Calculations with PBE, run in GPAW 26.7.0, were set up to find the biaxial strain in its plane at which the ionisation energy of SnSe2 (single layer) reached 6.23 eV, give or take 0.02 eV. Only a fixed set of settings was available for the simulations: -1.2, 0, +1.2 and +2.4 %.

The first run, at 0 %, gave 6.05 eV.

Too low, and with only one point the direction was unknown. A second run at +2.4 % gave 6.24 eV.

That settled it. The result lay within the tolerance, and two runs had been enough.